The aim is to find the biaxial strain in the (0001) plane at which the volume per atom of Si7Ge (R3) reaches 18.796 Å³, within 0.030 Å³. Calculations with PET-OMat-S in UPET 0.3.1 are used to answer this. Calculations are available only at the settings 0, +0.8, +1.6 and +2.4 %.

The first run, at +0.8 %, gives 18.994 Å³. The value so far is too high. Since stretching a crystal usually gives it more volume, the next run used 0 %, which gave 18.784 Å³. Since this value is within the tolerance of the target value, no further runs are needed.